### Finding a wanted bulk modulus among crystals of space group C2/m

Which of 15 crystals of space group C2/m has a bulk modulus of 123.2 GPa, within 6.0 GPa? I calculate the bulk modulus with PBEsol in the unnamed code, one candidate at a time. For each candidate, the volume per atom is known from earlier calculations and is given here.

```
candidate   volume per atom (Å³)
ZrIn2F6                    19.08
Ca2Ti2MnO8                 11.80
HfGeO4                     12.79
ZrHfGe2O8                  11.30
Co2CuBiO4                  11.22
ZnSnO3                     12.22
Sc3Al2BN6                  10.41
Mg4NiO5                     9.24
Al5Cu                      15.22
AlGa2Ag3O6                 11.59
Ca2Ge3O8                   11.65
Ta2Cl                      17.25
Sc2AlIn2N5                 11.20
CdSn5Se6                   25.75
Mg2TaN3                    10.34
```

Earlier results for crystals of space group C2/m show that those with a larger volume per atom mostly have a lower bulk modulus. I use this to guide my choice.

I start with Sc2AlIn2N5, whose bulk modulus comes out as 200.7 GPa. Since the value is too high, I choose a crystal with a larger volume per atom, namely Ta2Cl at 17.25 Å³. Its result is 126.7 GPa. With this crystal I have found the one with 123.2 GPa, after two runs in all.